We search among 15 crystals of space group R3m for one with a density of 4.3 g/cm³ within 0.1 g/cm³, computing one candidate at a time with PBE+D3(BJ) in the unnamed plane-wave code.

The candidates and their known mean atomic mass are:

```
candidate  mean atomic mass (u)
Cd2SbCl                      96
NbSbC2                       60
In4SeS3                      79
ZrTiTe2N                     82
SbAsTe2Se                   106
Zn2NCl                       45
HgPbTeSe                    154
NaYI2F2                      67
Sb2TeSeS                     96
MgSiN2                       20
InSbTe2S                    105
BiSbSe2S                    104
BiSbSe3                     114
Hg2AsI                      151
BiPTe2Se                    115
```

For crystals of space group R3m, earlier results link a higher mean atomic mass with a higher density in most cases. The next choice relies on this.

1. Candidate one is In4SeS3, which yields 4.9 g/cm³.
2. Too high. Next comes NaYI2F2, with a lower mean atomic mass of 67 u. We obtain 4.4 g/cm³.

This crystal is the one the search looks for, and the search ends after two runs.